### Search for a target density in a set of crystals of space group P4mm

This brief records a search among 10 crystals of space group P4mm for a density of 6.25 g/cm³ (tolerance 0.10 g/cm³). Each candidate is calculated in turn with SevenNet at the SevenNet-l3i5+D3(BJ) level. Each candidate is listed below together with its known mean atomic mass.

```
candidate,mean atomic mass (u)
RbTaO3,62.88
TiSnO3,42.91
KNbO3,36.00
PbZrO3,69.28
AgSbO2,65.41
Na2TaNbO6,41.58
Sr2SnPbF8,54.43
Ba2SrTi3O9,43.32
YScAl2N4,30.48
MgHfO3,50.16
```

Previous calculations on crystals of space group P4mm show that a higher density is mostly found together with a higher mean atomic mass. The next candidate is chosen with this in mind.

PbZrO3 is calculated first. Its density is 7.73 g/cm³. The result is too high, so a crystal with a lower mean atomic mass is taken next: MgHfO3, with a mean atomic mass of 50.16 u. It gives 6.10 g/cm³. A straight line through the last two results puts the target at a mean atomic mass of about 51.92 u. Of the remaining candidates, Sr2SnPbF8 comes closest (54.43 u), and it gives 5.48 g/cm³. Against expectation, Sr2SnPbF8 gives a value further from the target. Mean atomic mass evidently does not decide the outcome alone, and the search proceeds. Being too low, the last result points to a higher mean atomic mass. RbTaO3, with 62.88 u, is calculated next and gives 6.28 g/cm³. This candidate satisfies the target within the tolerance, which completes the search after four runs.